### The in-plane Young's modulus of single layers: a targeted search

The question addressed here is which of 14 single layers reaches an in-plane Young's modulus of 124 N/m, allowing a deviation of 3 N/m. Candidates were calculated singly with PET-OMAD-S in UPET. The mean nearest-neighbour distance of each candidate is known from earlier calculations and is listed in the table below.

| candidate | mean nearest-neighbour distance (Å) |
|---|---|
| PtTe2 | 2.681 |
| BiSbSe3 | 2.845 |
| HfNCl | 2.305 |
| Cd2SeS | 2.668 |
| PtS2 | 2.374 |
| WTeS | 2.516 |
| PtSe2 | 2.497 |
| GeBi2S4 | 2.687 |
| TiSe2 | 2.534 |
| Mo2SeS3 | 2.408 |
| Sn2BrN | 2.370 |
| Sc2Ge2S5 | 2.573 |
| ScSnSbSe4 | 2.782 |
| PtO2 | 2.026 |

For single layers, earlier results indicate that the in-plane Young's modulus is mostly lower where the mean nearest-neighbour distance is larger. The choice of candidates follows this tendency.

The value obtained for Cd2SeS, the starting candidate, is 62 N/m.

As the result falls short of the target, the search moves to a smaller mean nearest-neighbour distance. The next candidate, HfNCl (2.305 Å), yields 125 N/m.

This crystal meets the target within the tolerance and is the one sought.